# Finding a crystal with a chosen minimum direct gap among sheets that contain tungsten

I searched 10 sheets that contain tungsten for a minimum direct gap of 0.33 eV, allowing 0.06 eV either way, calculating one candidate at a time with PBE in CP2K 2026.2.

Each candidate's mean nearest-neighbour distance is known from earlier calculations and is given in the following table.

\begin{tabular}{lr}
\hline
candidate & mean nearest-neighbour distance (Å) \\
\hline
WMoSeS3 & 2.435 \\
W2MoSe3S3 & 2.456 \\
WMoTe2Se2 & 2.630 \\
Cu2WS4 & 2.271 \\
WO2 & 2.043 \\
W3Se2S4 & 2.443 \\
WMoTe3S & 2.579 \\
WPBr & 2.519 \\
WMoO4 & 2.030 \\
WPCl & 2.472 \\
\hline
\end{tabular}

For sheets that contain tungsten, the earlier data suggest a pattern: the mean nearest-neighbour distance and the minimum direct gap mostly move in opposite directions. So when I needed a smaller minimum direct gap, I looked at candidates with a larger mean nearest-neighbour distance.

For the first candidate, WMoSeS3, I obtained 1.68 eV.

The result was above the target, so the next run was WMoTe2Se2, with its larger mean nearest-neighbour distance of 2.630 Å. It gave 0.34 eV.

The value is close enough to 0.33 eV, so this crystal is the one I wanted, found after two runs.